A chosen Fermi velocity sought among elemental crystals

Target: a Fermi velocity of 6.60 ×10⁵ m/s within 0.40 ×10⁵ m/s, among 10 elemental crystals. Each candidate is calculated in turn with PBE+D2 in Quantum ESPRESSO.

The volume per atom of the candidates, from earlier calculations:

| candidate | structure | volume per atom (Å³) |
|---|---|---|
| Se | Pm-3m | 21.9 |
| Co | fcc | 10.4 |
| Se | C2/m | 22.3 |
| Sn | fcc | 29.5 |
| Ag | fcc | 17.4 |
| Tc | hcp | 14.0 |
| Ru | hcp | 13.3 |
| Ni | fcc | 10.4 |
| Sn | I4_1/amd | 27.0 |
| Ag | P6_3/mmc | 17.6 |

For elemental crystals, earlier results link a larger volume per atom mostly to a higher Fermi velocity. The choice of candidates follows this.

Candidate 1 is Se (Pm-3m), with a Fermi velocity of 16.28 ×10⁵ m/s. Above the target, so a smaller volume per atom is tried next. Co, at 10.4 Å³, gives 3.89 ×10⁵ m/s. A straight line through the last two results gives a volume per atom of about 12.9 Å³. The nearest candidate left, Ru with 13.3 Å³, gives 6.63 ×10⁵ m/s. Close enough to 6.60 ×10⁵ m/s, so this is the crystal sought.